Data on Al2SbP (R3m): minimum optical phonon frequency versus pressure

The aim here is to find the pressure at which the minimum optical phonon frequency of Al2SbP (R3m) reaches 50.44 cm⁻¹ within 0.80 cm⁻¹, using PET-OMat-S calculations in UPET. Runs are available at 0, 2, 4, 6 and 8 GPa and at no other settings, which means the setting in question can only be one of these.

A first calculation at 0 GPa yields 66.55 cm⁻¹. With the first run placed at an extreme setting and its result too high, the remaining choices all lay on one side of it. The search therefore continued with 2 GPa, and the result there was 65.09 cm⁻¹. The change went the right way but fell short, and a run further along, at 4 GPa, yields 58.85 cm⁻¹.

From a straight line through the last two runs, the target should be reached at about 6.7 GPa. The next run is therefore made at 6 GPa, the nearest setting available, and gives 53.57 cm⁻¹. Drawing a straight line through the two most recent points puts the target at roughly 7.2 GPa, and the run at 8 GPa, the nearest available setting, yields 50.96 cm⁻¹. Since the value is within the tolerance, the search ends at this run, having used five runs in total.

The table below lists every run described above, in the order in which it was carried out.

| pressure (GPa) | min. optical phonon at Γ (cm⁻¹) |
|---|---|
| 0 | 66.55 |
| 2 | 65.09 |
| 4 | 58.85 |
| 6 | 53.57 |
| 8 | 50.96 |